Matching a wanted formation energy within crystals of four elements

Among 10 crystals of four elements, one with a formation energy of -3.245 eV/atom, within 0.100 eV/atom, is sought. Calculations use PBE in CP2K, for one candidate at a time. For each candidate, the mean nearest-neighbour distance is known from earlier work. The table collects these results.

```
candidate           mean nearest-neighbour distance (Å)
NaLaTi2O6 (P4/mmm)                                2.098
K2NbSbO6 (P4/mmm)                                 2.186
Ba2ZrTiO6 (P4/mmm)                                2.211
KNa2AlF6 (Fm-3m)                                  2.132
Sc2Al3InN6 (C2/m)                                 2.155
ScNbSn2O6 (P4/mmm)                                2.153
CsInTeSe (Pmm2)                                   2.930
NaBiSeS (R3m)                                     2.914
ZrHfTi2O8 (P-1)                                   1.987
YSc2InN4 (P4/mmm)                                 2.341
```

Among crystals of four elements, earlier results link a larger mean nearest-neighbour distance to a higher formation energy in most cases. This guides the search.

1. For KNa2AlF6, the first candidate, the formation energy is -2.984 eV/atom.
2. Since the result is too high, NaLaTi2O6 comes next. Its mean nearest-neighbour distance of 2.098 Å is smaller. The calculation gives -3.026 eV/atom.
3. Too high. The next candidate should have a smaller mean nearest-neighbour distance. ZrHfTi2O8, at 1.987 Å, gives -3.233 eV/atom.

The crystal matches the target within the tolerance. The search ends.